**How the pressure can bring Hf2TiVO8 (Pmm2) to a wanted volume per atom**

The aim of this part is to find the pressure at which the volume per atom of Hf2TiVO8 (Pmm2) reaches 12.29 Å³, to within 0.01 Å³, using r2SCAN calculations in VASP. Only the settings 0, 1.5, 3 and 4.5 GPa were available for the runs.

I started with a run at 0 GPa, which gives 12.49 Å³. It is known that pressure lowers the volume per atom. As the current value was too high, this pointed towards 3 GPa, and that run returned 12.29 Å³. This is close enough to the target of 12.29 Å³, so the search ended after two runs.